Which share of Al replaced by In gives Al3GaO6 (R3) a lattice parameter a of 4.8613 Å? A deviation of up to 0.0300 Å is accepted. The lattice parameter a is calculated with SevenNet-l3i5 in SevenNet. The available settings are 0, 33.3, 66.7 and 100 %. No others can be computed.

The first setting tried is 100 %. It yields 5.4516 Å. The result is too high, and the first run sat at the edge of the range. So only one direction is left. Running 66.7 % gives 5.2619 Å.

The value is still short of the target, though moving the right way. The next run, at 33.3 %, gives 5.0799 Å. The last step went the right way, but not far enough. We go further, to 0 %, and get 4.8699 Å. This meets the target, 4.8613 Å, within the tolerance. The search took four runs.